At what pressure does the mean nearest-neighbour distance of ScN (rock salt) come to 2.158 Å, within 0.003 Å? Calculations with LDA in CP2K 2026.2 provide the answer. I could run the calculations only at the following settings: 0, 5, 10, 15 and 20 GPa.

A first run at 0 GPa resulted in 2.215 Å. The last result was too high, and because pressure usually brings the atoms closer together, the following run used 10 GPa. It returned 2.185 Å. A linear estimate from the last two results puts the target near 19.0 GPa. I used the closest available setting, 20 GPa, which gave 2.159 Å. With this value inside the tolerance, I ended the search, having made three runs.

I list the runs here in the order in which they were performed.

| pressure (GPa) | mean nearest-neighbour distance (Å) |
|---|---|
| 0 | 2.215 |
| 10 | 2.185 |
| 20 | 2.159 |